**Share of In replaced by Al required for a target formation energy in In4BP5 (Cm)**

The question here is at which share of In replaced by Al the formation energy of In4BP5 (Cm) reaches -0.371 eV/atom, within 0.020 eV/atom. Calculations with SevenNet-0 in SevenNet are used to answer it. The available settings are limited to 0, 25, 50, 75 and 100 %, and no runs are possible between or beyond them.

A first run at 100 % gives -0.482 eV/atom.

The starting setting sat at the edge of what is available, and the value it produced is too low. That leaves only settings on one side. Running 50 % next gives -0.283 eV/atom.

The straight line through the last two points crosses the target at about 72 %. Running at 75 %, the closest available setting, gives -0.381 eV/atom.

This is within the tolerance, so the search ends here after three runs.